Looking for the thickness of a film with (010) faces that puts the density of states near the Fermi level of MgCu2O3 (Pmmn) at 0.947 states/eV per atom to within 0.020 states/eV per atom, using r2SCAN calculations in VASP. The structures used here were relaxed with PBEsol first. The available settings are limited to 4.7, 9.3, 14 and 18.7 Å, and the answer must be sought among these.

The first run, at 18.7 Å, gives 0.441 states/eV per atom. First run was at the edge of the available settings, and the value fell short. That leaves only settings on one side to try. Running 14 Å next: 0.479 states/eV per atom. The last step went the right way but not far enough, so we went on to 4.7 Å. It gives 0.937 states/eV per atom. Close enough to 0.947 states/eV per atom, so we're done.